Among 13 crystals that contain oxygen, we look for an elastic constant C13 of 33.4 GPa with a tolerance of 3.0 GPa. The elastic constant C13 of each candidate is calculated with SevenNet-0 in SevenNet, one at a time.

Earlier calculations give the volume per atom of each candidate, as listed below.

```
candidate,structure,volume per atom (Å³)
Mg2Zn3O5,I-4m2,12.4
ScAlCu2O4,P312,11.6
LaNbSn2O6,R-3,15.9
NaH6SO6F,R3,8.4
MgCdCu2O4,P3m1,12.6
Ba2Hf3PbO9,P4/mmm,14.7
CaLa2Cu2O6,I4/mmm,13.1
LiPd2AsO4,P4/nmm,13.0
GaAgSn2O6,R3,12.3
K5AuCO,R3m,36.1
Ba2ZrTiO6,P4mm,14.3
YV2InO8,I-4,11.9
LaTiTeO2,P4/mmm,18.7
```

To decide which candidate to try, we use what is known about crystals that contain oxygen. Earlier results show that those with a larger volume per atom mostly have a lower elastic constant C13.

First, GaAgSn2O6 is calculated. The result is an elastic constant C13 of 84.7 GPa. Too high. Following the rule of thumb, we pick LaTiTeO2, with a larger volume per atom of 18.7 Å³. The result is 25.5 GPa. Linear estimate: a volume per atom of about 17.8 Å³. Nearest candidate left: LaNbSn2O6, with 15.9 Å³. Result: 34.9 GPa. The value is within the tolerance. This crystal is therefore the one sought, and the search ends after three runs.